**Finding the biaxial strain in the (001) plane that gives NaAg4Br5 (C2/m) a target mean nearest-neighbour distance**

For NaAg4Br5 (C2/m), we search for the biaxial strain in the (001) plane that gives a mean nearest-neighbour distance of 2.8619 Å within 0.0020 Å, using PBE in VASP. A run is possible at 0, +0.8, +1.6 and +2.4 %, and at no setting in between or beyond.

We start at 0 % and obtain 2.9120 Å. A value that is too high at the outermost setting leaves only one direction open. The search therefore tries +0.8 % next and obtains 2.9005 Å. The last step goes the right way but not far enough, so the next run moves on to +2.4 %. It gives 2.8629 Å. This value falls within the tolerance of the target, so the search ends here after three runs.